We sought, among 11 crystals of space group P-3m1, a crystal with a Fermi velocity of 8.519 ×10⁵ m/s to within 0.300 ×10⁵ m/s. Candidates were calculated one after another with PBE using the unnamed plane-wave code.

As a starting point, the table below lists the volume per atom of each candidate as obtained in earlier calculations.

| candidate | volume per atom (Å³) |
|---|---|
| AgPtSn2 | 22.5 |
| PtAs2 | 19.0 |
| NbMnP2 | 14.4 |
| InAuSn2 | 27.5 |
| Nb2W | 17.3 |
| CrNiTe2 | 20.1 |
| Ni2Pd | 12.6 |
| VMnP2 | 13.0 |
| Co2Pd | 12.6 |
| HfTaN2 | 11.5 |
| NbMoAs2 | 17.0 |

Earlier results for crystals of space group P-3m1 show that those with a larger volume per atom mostly have a higher Fermi velocity. This trend was used to guide the choice among the candidates. We began with Nb2W, for which the Fermi velocity is 4.803 ×10⁵ m/s. With the value below the target, the search moved to AgPtSn2, a crystal with a larger volume per atom (22.5 Å³), which gives 8.439 ×10⁵ m/s. This agrees with the target of 8.519 ×10⁵ m/s within the tolerance, so this crystal is the one sought, identified after two runs.